The question is at which biaxial strain in the (001) plane the mean nearest-neighbour distance of ZnHg2Te3 (C2) reaches 2.7075 Å, within 0.0004 Å. I answer it with PBE calculations in VASP. For this check, calculations are possible at -1, 0, +1 and +2 % only, and I cannot add intermediate settings.

At 0 % the result is 2.7105 Å. The value so far is too high. Since stretching a crystal usually moves its atoms apart, I moved to −1 %, which gave 2.7077 Å. The result is within tolerance of the target, so no further runs are needed. Total: two runs.